## Finding the biaxial strain in the (001) plane at which ZrHfTa2Si4 (Pmm2) reaches a target density of states near the Fermi level

We want a density of states near the Fermi level of 0.386 states/eV per atom for ZrHfTa2Si4 (Pmm2), within 0.003 states/eV per atom. The setting to change is the biaxial strain in the (001) plane. All runs are r2SCAN calculations in GPAW. Only a fixed set of settings can be used. These are -2, -1, 0, +1 and +2 %.

Our first calculation is at 0 %. It yields 0.400 states/eV per atom. The value is too high. We do not yet know the direction, so a second run is made at +2 %. The result is 0.386 states/eV per atom. The result at +2 %, 0.386 states/eV per atom, lies within the tolerance. We stop after two runs.